The effective electron mass of crystals of space group Cm that contain oxygen: a targeted search

Which of 13 crystals of space group Cm that contain oxygen has an effective electron mass of 0.60 mₑ, within 0.05 mₑ? The candidates are calculated one by one with LDA in SIESTA. Prior to these calculations, all structures were relaxed with PBE. The following table lists the minimum direct gap of the candidates, taken from earlier calculations.

| candidate | minimum direct gap (eV) |
|---|---|
| Al2GaInO6 | 1.884 |
| AlGaIn2O6 | 1.211 |
| ScGa2InO6 | 1.755 |
| Y3AlO6 | 3.370 |
| MgZn2O3 | 1.487 |
| Mg2ScGa3O8 | 2.394 |
| AlGa3O6 | 2.324 |
| MgHfO3 | 3.531 |
| HfPbO3 | 1.797 |
| HfZnO3 | 3.119 |
| AlIn3O6 | 0.844 |
| AlGaO3 | 2.911 |
| Ga3InO6 | 1.501 |

Earlier results for crystals of space group Cm that contain oxygen show that those with a larger minimum direct gap mostly have a larger effective electron mass. This guides the choice of candidates.

1. A first calculation for Mg2ScGa3O8 yields 0.29 mₑ.
2. Since the value is too low, a candidate with a larger minimum direct gap follows, namely AlGaO3 with 2.911 eV. The calculation gives 0.31 mₑ.
3. This is too low, so a crystal with a larger minimum direct gap is taken next: MgHfO3, whose minimum direct gap is 3.531 eV. It gives 1.56 mₑ.
4. A straight line through the last two results puts the target at a minimum direct gap of about 3.055 eV. HfZnO3 comes nearest among those left, at 3.119 eV. It gives 0.37 mₑ.
5. A straight line through the last two results puts the target at a minimum direct gap of about 3.199 eV. Of the remaining candidates, Y3AlO6 comes nearest (3.370 eV), and it gives 0.47 mₑ.

After five runs, no crystal satisfying the criterion has been found. The results obtained and the rule that directed the search indicate a minimum direct gap in the range from 3.370 eV to 3.531 eV for the wanted crystal. No candidate that has not yet been tried lies in this range. The nearest value recorded is 0.47 mₑ, for Y3AlO6.